Our question concerns GaCo (CsCl type): which biaxial strain in the (110) plane yields a mean nearest-neighbour distance of 2.4907 Å within 0.0010 Å? We proceed by running PBE calculations in GPAW. Calculations are available only at 0, +1, +2 and +3 %, so the answer has to be one of these settings.

We begin at 0 % and obtain 2.5033 Å. Too high at the outermost setting: the remaining candidates all lie on one side. Moving to +1 %, we obtain 2.4981 Å. A linear estimate based on the last two results gives about +2.4 %. The closest setting available is +2 %, and there the result is 2.4929 Å. We are closer but not there yet. Going further, to +3 %, yields 2.4881 Å. So the search ends without a match. Between +2 % and +3 % the result passes through 2.4907 Å, but neither setting lands within the tolerance. The nearer is +2 % (2.4929 Å). Interpolating linearly, the target would be met at about +2.5 %.